A target isotopically pure lattice thermal conductivity at 300 K among crystals that contain arsenic

This part records a search among 9 crystals that contain arsenic for an isotopically pure lattice thermal conductivity at 300 K of 21.9 W/(m K), within 5.0 W/(m K). Each candidate was calculated on its own with PET-OMat-S in UPET. Each candidate is listed below with its mean atomic mass, known in advance.

```
candidate,mean atomic mass (u)
SrCd2As2 (P-3m1),92.5
B3SbAs2 (P3m1),50.7
In3AsP2 (P-4m2),80.2
Al3InAs4 (P-43m),61.9
AlBAsN (R3m),31.7
Ga8AsN7 (P3m1),45.7
Al2InAsP2 (I-4m2),50.9
Al2InAsP2 (P3m1),50.9
Hg2GeSnAs4 (I-4),111.5
```

Earlier results show that, among crystals that contain arsenic, a higher mean atomic mass mostly goes with a lower isotopically pure lattice thermal conductivity at 300 K. This guided which candidate I tried next. I calculated Hg2GeSnAs4 first. The result was 1.0 W/(m K). To bring the value up, I turned to a crystal with a lower mean atomic mass. That was SrCd2As2, at 92.5 u, which gave 2.1 W/(m K). Since the result was too low, the next candidate needed a lower mean atomic mass. I chose Al3InAs4, with 61.9 u, and got 24.4 W/(m K). Al3InAs4 gives 24.4 W/(m K), close enough to 21.9 W/(m K). In total I needed three runs.